### Solution sheet: biaxial strain in the (001) plane and the mean nearest-neighbour distance of YCrO3 (Pnma)

We look for the biaxial strain in the (001) plane that brings the mean nearest-neighbour distance of YCrO3 (Pnma) to 2.036 Å. A deviation of 0.001 Å is allowed. The method is PBE, in VASP 6.6.1. The available settings are -1.5, -1, -0.5 and 0 %, and no others.

The calculation at 0 % comes first. It gives 2.048 Å. The current value is too high. Physics tells us that stretching a crystal usually moves its atoms apart. This points to -0.5 %, which gives 2.044 Å.

From the last two runs, a straight line puts the target at about -1.50 %. The nearest setting is -1.5 %. There we get 2.037 Å. The result is close enough to 2.036 Å. The search ends after three runs.